Target minimum direct gap for GaInS2 (P-6m2): search over strain along [0001] under uniaxial stress

Calculations with PBE+D3(BJ) in GPAW are used to determine the strain along [0001] under uniaxial stress at which the minimum direct gap of GaInS2 (P-6m2) equals 0.93 eV, within 0.01 eV. Runs can be performed at -3.6, -2.4, -1.2 and 0 %, and at no other setting.

Starting at 0 %, the calculation returns 1.01 eV.
The first run used the extreme setting at one end of the available range, and its value was already too high. Only settings on one side of it could therefore bring the value down, and the next run used -1.2 %, which gave 0.93 eV.
This lies within the tolerance of the target value, and the search ends here.